Matching a wanted density of states near the Fermi level among films that contain titanium

The question is which of 11 films that contain titanium reaches a density of states near the Fermi level of 0.357 states/eV per atom, within 0.040 states/eV per atom. We answer it by calculating one candidate after the other with PBEsol in VASP 6.6.1.

We start from values of mean nearest-neighbour distance that were already calculated for every candidate:

| candidate | crystal structure | film | mean nearest-neighbour distance (Å) |
|---|---|---|---|
| Zr2HfTiN2(010) | Amm2 | 3.8 Å | 2.13 |
| HfTi2N3(10-10) | P-3m1 | 10.6 Å | 2.04 |
| Ti4CuAg(110) | P4/mmm | 8.2 Å | 2.65 |
| TiGe2(010) | – | 11 Å, Ge at the surface | 2.59 |
| TiRh(11-20) | WC type | 7.1 Å | 2.58 |
| Ti2Pt6Si3Ge(100) | – | 7 Å, Ti at the surface | 2.46 |
| TiCoSi(10-10) | P-62m | 15.5 Å | 2.38 |
| TiAl2CoNi2(010) | Amm2 | 4.1 Å | 2.43 |
| TiRuO4(001) | P2_1/c | 4.9 Å | 1.85 |
| TiGaSb(100) | Fdd2 | 5.3 Å | 2.60 |
| TiCo(110) | – | 12 Å, Ti at the surface | 2.47 |

Among films that contain titanium, a larger mean nearest-neighbour distance has mostly gone together with a higher density of states near the Fermi level in earlier results, and this guides our choice. First we calculate HfTi2N3(10-10) and find 0.449 states/eV per atom. Since we are above the target, we choose a crystal with a smaller mean nearest-neighbour distance. TiRuO4(001), at 1.85 Å, gives 0.374 states/eV per atom. This is the crystal we were looking for, and the search ends here after two runs.